In this protocol the share of Se replaced by S is varied until the mean nearest-neighbour distance of CdSe (zinc blende), calculated with r2SCAN in the unnamed plane-wave code, matches 2.560 Å within 0.004 Å. Only the settings 0, 33.3, 66.7, 83.3 and 100 % are admissible in the runs, which means that the search proceeds over these values alone.

The search opens with a run at 0 %, which gives 2.656 Å.

With the first run placed at the outermost setting and its result above the target, every remaining candidate lies on one side. The next step is 66.7 %, and it gives 2.562 Å.

The target of 2.560 Å is thus met within the tolerance, which concludes the search.